Screening of films that contain selenium for a given electron affinity

Among 8 films that contain selenium, we seek one with an electron affinity of 3.3 eV within 0.1 eV. The calculations use rev-vdW-DF2 as implemented in CP2K, one candidate at a time. Structural relaxation preceded these calculations and used r2SCAN. Earlier calculations give the band gap of each candidate, as listed below.

| candidate | crystal structure | film | band gap (eV) |
|---|---|---|---|
| AlInTl2Se4(100) | I-42m | 12.0 Å | 0.8 |
| Sn4PbTe4Se(100) | I4/mmm | 8.8 Å | 0.5 |
| Ge3Sn2Te4Se(11-20) | R3m | 6.4 Å | 0.6 |
| ZrSe2(100) | Pca2_1 | 10.0 Å | 0.9 |
| SrSe(110) | rock salt | 13.2 Å | 1.7 |
| CsYHgSe3(110) | Cmcm | 12.2 Å | 1.9 |
| RuPSe(010) | P2_1/c | 5.9 Å | 0.2 |
| LiInSe2(010) | Pna2_1 | 8.4 Å | 1.8 |

Among films that contain selenium, those with a larger band gap mostly have a smaller electron affinity, according to earlier results. The search uses this trend. The search begins with ZrSe2(100). Its electron affinity is 3.6 eV. The value lies above the target, so we move to a larger band gap. LiInSe2(010) has 1.8 eV and gives 4.3 eV. Against the rule of thumb, LiInSe2(010) increases the distance to the target. The band gap is thus not all that counts. Since the value is above the target, we try CsYHgSe3(110), with a larger band gap of 1.9 eV. This gives 3.3 eV. CsYHgSe3(110) yields 3.3 eV, which meets the target. The search required three runs.